Using SIESTA 5.4.2 and AM05, we sought the share of Ag replaced by Cu at which the longitudinal speed of sound of AgBr (zinc blende) comes to 2.71 km/s, with a tolerance of 0.02 km/s. Runs are available only at 0, 25, 50, 75 and 100 %.

First result: 2.76 km/s, at 25 %. The value is too high. With only one point, the direction is unclear, so we try 75 %, which gives 3.05 km/s. The step went astray. At 0 %, on the other side, the result is 2.71 km/s. The target, 2.71 km/s, is met within tolerance, and the search ends.